**Searching among crystals that contain tin for a target minimum direct gap**

Which of 10 crystals that contain tin has a minimum direct gap of 3.86 eV, to within 0.04 eV? We calculate the minimum direct gap with WC in FLEUR, one candidate at a time. Before these calculations, the structures were relaxed using PBE, which is not the method used for the values here.

The mean atomic mass is already known for every candidate and is listed below.

<table>
<tr><th>candidate</th><th>structure</th><th>mean atomic mass (u)</th></tr>
<tr><td>MgCd2SnO4</td><td>P4mm</td><td>54</td></tr>
<tr><td>BaSn3Pb2O9</td><td>P4/mmm</td><td>70</td></tr>
<tr><td>MgSnO3</td><td>cubic perovskite</td><td>38</td></tr>
<tr><td>MoSnH2O6</td><td>R-3</td><td>31</td></tr>
<tr><td>Cs2CaSnBr6</td><td>P4/mmm</td><td>90</td></tr>
<tr><td>MgCdSn2O6</td><td>R3</td><td>47</td></tr>
<tr><td>CdSnF6</td><td>R-3</td><td>43</td></tr>
<tr><td>SnIBr</td><td>P4/nmm</td><td>109</td></tr>
<tr><td>HfTiNi2Sn2</td><td>Pmn2_1</td><td>97</td></tr>
<tr><td>SiSn3C4</td><td>P-43m</td><td>54</td></tr>
</table>

Earlier results for crystals that contain tin show that those with a higher mean atomic mass mostly have a smaller minimum direct gap. This guides the choice of the next candidate.

1. Our first choice is SnIBr. Its minimum direct gap is 1.59 eV.
2. That is too low, so next we take a crystal with a lower mean atomic mass: CdSnF6, whose mean atomic mass is 43 u. It gives 3.83 eV.

That matches 3.86 eV within the tolerance, so this crystal is the one sought, found after two runs.